The target is a band gap of 1.720 eV, within 0.200 eV. There are 14 crystals of space group I4/mmm that contain fluorine to choose from. Candidates are calculated one by one, using PBE in Quantum ESPRESSO 7.5. Earlier calculations give the formation energy of each candidate. The table lists them.

| candidate | formation energy (eV/atom) |
|---|---|
| Li2AuF3 | −1.8598 |
| Li2CuF3 | −2.1544 |
| Li4AgF5 | −2.4341 |
| Sr2CaMgF8 | −3.7325 |
| Mg3Br4F2 | −2.0781 |
| SrPb2F6 | −2.7493 |
| Cs2CdCl2F2 | −2.0387 |
| K2MgF4 | −3.1622 |
| ZnPb2F6 | −2.3066 |
| CdPb2F6 | −2.2109 |
| Li2AgF3 | −2.1307 |
| Cu3Br4F2 | −0.7084 |
| Ca3Br4F2 | −2.5997 |
| MgPb2F6 | −2.7255 |

Earlier results for crystals of space group I4/mmm that contain fluorine show a trend. Those with a higher formation energy mostly have a smaller band gap. This guides the choice. The first calculation is for MgPb2F6. It gives a band gap of 4.666 eV. The value is too high. The next crystal, Cs2CdCl2F2, has a higher formation energy: −2.0387 eV/atom. It gives 3.413 eV. Too high. The next candidate needs a higher formation energy. That is Li2AuF3, at −1.8598 eV/atom. Its result is 0.000 eV. The search ends here without a match. The results so far and the guiding rule place the wanted formation energy between −2.0387 eV/atom and −1.8598 eV/atom. No untried candidate falls in that range. The closest result came from Cs2CdCl2F2, with 3.413 eV.